# Tuning the band gap of InP (zinc blende) by shear strain between [001] and [110]

The question here concerns InP (zinc blende): for what shear strain between [001] and [110] is its band gap equal to 1.06 eV, within 0.01 eV? I address it with r2SCAN+D3(BJ), as implemented in GPAW 26.7.0. The available data are limited to the settings 0, +1.8, +3.6 and +5.4 %.

At +3.6 %, the starting point, the result is 0.95 eV.

That is too low, but from one point alone I cannot tell which direction raises it. I therefore tried +1.8 % and obtained 1.03 eV.

The last step went in the right direction but not far enough, so I moved further, to 0 %. This gives 1.10 eV.

Since the results for 0 % and +1.8 % enclose the target of 1.06 eV and no setting lies between these two, the search cannot go further, although neither result is within the tolerance. A linear estimate puts the target at about +1.0 %. The best available setting is +1.8 %, with 1.03 eV.